Suppose we need NaSbO3 (R-3) with a minimum direct gap of 2.651 eV, within 0.030 eV. Which biaxial strain in the (0001) plane achieves this? Calculations with PBE in FLEUR will tell. Calculations are available only at the following settings: -1.2, 0, +1.2 and +2.4 %.

We begin at 0 % and obtain 2.823 eV.
So far the value is above the target. A second point at -1.2 % gives 2.983 eV.
From a linear estimate based on the last two results, the target lies near +1.3 %. At +1.2 %, the closest setting, the result is 2.645 eV.
That value lies close enough to the target of 2.651 eV, and the search stops after three runs.